For ZnBeS2 (P-4m2), the pressure is to be found at which the band gap equals 2.984 eV to within 0.009 eV. The question is answered by calculations with PBEsol, using GPAW 26.7.0. No settings other than 0, 1.5, 3 and 6 GPa were considered in the calculations.

The first run, at 0 GPa, gives 3.030 eV. The extreme setting used first gave too high a value. Consequently, only the settings on one side were left to be tried, and the run with 1.5 GPa followed, yielding 2.982 eV. The target 2.984 eV is thereby reached within the tolerance, and no further runs were made. An interpolation between the runs gives about 1.44 GPa for exactly 2.984 eV.